This section describes how I searched for the biaxial strain in the (010) plane at which the mean nearest-neighbour distance of Al4NiPt2Ru (Cmmm) equals 2.5388 Å within 0.0010 Å, with calculations at the r2SCAN level in VASP 6.6.1. Only -2, -1, 0, +1 and +2 % can be used as settings.

At -1 %, the first calculation yields 2.5467 Å. At this point the result was too high. It is known that stretching a crystal usually moves its atoms apart, so the next run used -2 % and gave 2.5395 Å. That is close enough to the target of 2.5388 Å, and no further runs were needed.